### Target maximum zone-centre phonon frequency without LO shift across crystals that contain arsenic

Among 10 crystals that contain arsenic, one with a maximum zone-centre phonon frequency without LO shift of 228.62 cm⁻¹, within 4.00 cm⁻¹, is sought. Each candidate gets a separate PBE+D3 calculation in VASP 6.6.1.

Earlier calculations give the mean nearest-neighbour distance of each candidate:

\begin{tabular}{lrr}
\hline
candidate & structure & mean nearest-neighbour distance (Å) \\
\hline
Al3SbAs2 & I-4m2 & 2.518 \\
NaAs & P4/mmm & 2.948 \\
LiAsSe2 & C2/m & 2.501 \\
Al3InAs4 & P-43m & 2.496 \\
GaAlAs2 & P-4m2 & 2.467 \\
AlInAsP & R3m & 2.481 \\
Mg3As2 & P-3m1 & 2.657 \\
CaLiGaAs2 & P3m1 & 2.574 \\
InB3As4 & P-43m & 2.209 \\
In2AsP & P-4m2 & 2.595 \\
\hline
\end{tabular}

The choice draws on earlier results for crystals that contain arsenic: there, a larger mean nearest-neighbour distance usually comes with a lower maximum zone-centre phonon frequency without LO shift.

Candidate one is Al3SbAs2, at 364.60 cm⁻¹. Since the result lies above the target, Mg3As2 comes next, with a larger mean nearest-neighbour distance of 2.657 Å. Its value is 288.71 cm⁻¹. This is too high, so the next candidate has a larger mean nearest-neighbour distance: NaAs, at 2.948 Å. It gives 226.11 cm⁻¹. This is the crystal the search was looking for.